Tuning the density of SiGe3 (Cm) through the share of Si replaced by Sn

To find the share of Si replaced by Sn at which SiGe3 (Cm) attains a density of 5.436 g/cm³, within 0.040 g/cm³, we performed a series of PET-OMAD-S calculations with UPET. Since runs are possible only at 0, 33.3, 66.7 and 100 %, the answer is restricted to these values.

The search started from 66.7 %, which gives a value of 5.230 g/cm³. The result lies below the target. Because one run alone does not indicate the direction of change, we carried out a second calculation at 33.3 %, which yields 4.961 g/cm³.

From a linear estimate through the previous two runs, the target should lie at about 92 %. The closest setting that can be used is 100 %, and it gives 5.455 g/cm³. The result is thus within the tolerance, and the search concluded after three runs in total.